The question is which biaxial strain in the (001) plane brings the density of AlGa3In2N6 (Pm) to 5.836 g/cm³, within 0.010 g/cm³. Runs with PBE in VASP 6.6.1 are used to find it. The available runs cover the settings -1.5, -0.75, 0, +0.75 and +1.5 %. No other setting can be run.

The search begins at 0 %, which gives 5.868 g/cm³.

The value obtained so far was too high. It is known that stretching a crystal usually lowers its density. The next run therefore used +1.5 %, on the side this points to. It gave 5.736 g/cm³.

The target falls between the values obtained at 0 % and +1.5 %. A run at +0.75 %, which lies in between, gives 5.801 g/cm³.

No available setting gives a result within the tolerance. The target of 5.836 g/cm³ is bracketed by the neighbouring settings 0 % and +0.75 %. Of these, 0 % comes closest, with 5.868 g/cm³. A straight line through the two results meets the target at roughly +0.36 %.